Which of 11 crystals that contain lead has a minimum direct gap of 2.6 eV, within 0.1 eV? I worked through them one at a time with PBEsol calculations in VASP 6.6.1. I took the crystal structures from an earlier relaxation with r2SCAN and did not relax them again.

The table below gives the known mean atomic mass of each candidate.

| candidate | mean atomic mass (u) |
|---|---|
| PbSbAsO6 (P312) | 55.5 |
| Pb5Se2S3 (Immm) | 129.0 |
| Ba4Sn5PbO15 (P4/mmm) | 63.6 |
| SrTi2PbO6 (P4/mmm) | 48.7 |
| ZrIn2PbO6 (R32) | 62.4 |
| BaTi3Pb2O9 (Cmmm) | 56.0 |
| Sc2PbB2O7 (R32) | 35.9 |
| Pb7SeS6 (C2/m) | 123.0 |
| PbZrO3 (P4mm) | 69.3 |
| NbPb2BiO6 (Amm2) | 81.2 |
| Ba2TiPbO6 (Amm2) | 62.6 |

In earlier results for crystals that contain lead, the ones with a higher mean atomic mass mostly had a smaller minimum direct gap, which is what I used here. The first run, on Sc2PbB2O7, gives 4.2 eV. Since the value is too high, the next choice is NbPb2BiO6, whose mean atomic mass is higher at 81.2 u. The result is 1.9 eV. A straight line through the last two results puts the target at a mean atomic mass of about 67.4 u. Of the candidates left, PbZrO3 comes nearest with 69.3 u, and it gives 2.6 eV. This crystal is the one I was searching for.